### Crystals of four elements screened for a given estimated Vickers hardness

The task was to find which of 12 crystals of four elements had an estimated Vickers hardness of 21.09 GPa, within 0.50 GPa. The estimated Vickers hardness was calculated with PET-OMat-S+D3(BJ) in UPET for one candidate at a time. For each candidate, the volume per atom was available from previous calculations. These values are listed here.

<table>
<tr><th>candidate</th><th>structure</th><th>volume per atom (Å³)</th></tr>
<tr><td>AlGa4In2Sb7</td><td>Imm2</td><td>30.6</td></tr>
<tr><td>AlGa2BN4</td><td>P-42m</td><td>9.6</td></tr>
<tr><td>B4Sb2AsP</td><td>I-42m</td><td>15.0</td></tr>
<tr><td>AlGa4InN6</td><td>R3</td><td>11.9</td></tr>
<tr><td>Al3Ga2As3P2</td><td>Imm2</td><td>21.7</td></tr>
<tr><td>AlGa2AsP2</td><td>Cm</td><td>21.0</td></tr>
<tr><td>AlGa4In2P7</td><td>Imm2</td><td>21.6</td></tr>
<tr><td>Al3In2SbAs4</td><td>R3m</td><td>26.3</td></tr>
<tr><td>Al2GaSbP2</td><td>P3m1</td><td>22.9</td></tr>
<tr><td>Al3Ga3As5P</td><td>P3m1</td><td>22.4</td></tr>
<tr><td>AlIn3Sb3P</td><td>R3m</td><td>30.9</td></tr>
<tr><td>Al2GaSbAs2</td><td>P3m1</td><td>24.9</td></tr>
</table>

Previous results for crystals of four elements pointed to a lower estimated Vickers hardness in those with a larger volume per atom, and this served as the guide for the search. The first candidate was Al3In2SbAs4, whose estimated Vickers hardness came out at 4.50 GPa. The value fell short of the target, so the search turned to a crystal with a smaller volume per atom, AlGa2BN4 at 9.6 Å³. The result was 21.33 GPa. With this result close enough to 21.09 GPa, the search among the crystals was complete.